This entry seeks, among 13 crystals of space group R3m, one with a density of 5.7 g/cm³, within 0.1 g/cm³. The density is calculated for one candidate at a time with Stillinger-Weber in LAMMPS 22 Jul 2025. Below, the candidates appear with their mean atomic mass, which is known in advance.

```
candidate     mean atomic mass (u)
Zn3Hg2SeS4                      80
Zn2SeS                          60
Zn6CdTe4Se3                     89
Zn5Se2S3                        58
Zn2Cd3S5                        63
Zn3Cd2Se2S3                     68
Zn3Cd5Se7S                      84
Zn2Cd2TeSe2S                    84
Cd2Hg5Se7                      127
ZnCd4Te3S2                      96
Cd4HgTe4Se                     124
Zn2Cd5Se6S                      86
Cd7SeS6                         76
```

In earlier results for crystals of space group R3m, crystals whose mean atomic mass is higher mostly had a higher density. The search follows this rule within the family.

The first candidate is Zn2Cd5Se6S, with a density of 5.5 g/cm³. The value is below the target. A candidate with a higher mean atomic mass, Zn6CdTe4Se3 at 89 u, gives 5.6 g/cm³. That value meets the target of 5.7 g/cm³, so this crystal is the one looked for.